For SbAsTe2S (R3m), the pressure is sought at which the density equals 6.22 g/cm³ within 0.03 g/cm³. All runs use r2SCAN+rVV10 in VASP 6.6.1. Runs exist for 0, 1, 2, 3 and 4 GPa only.

The first run, at 0 GPa, gives 5.81 g/cm³. Given that pressure raises the density, and that the present result is too low, the search continues with 2 GPa. The value there is 6.10 g/cm³. The last two runs, joined by a straight line, point to roughly 2.8 GPa. 3 GPa is the closest setting available and yields 6.22 g/cm³. That result meets the target of 6.22 g/cm³ within the tolerance, so no further runs are needed.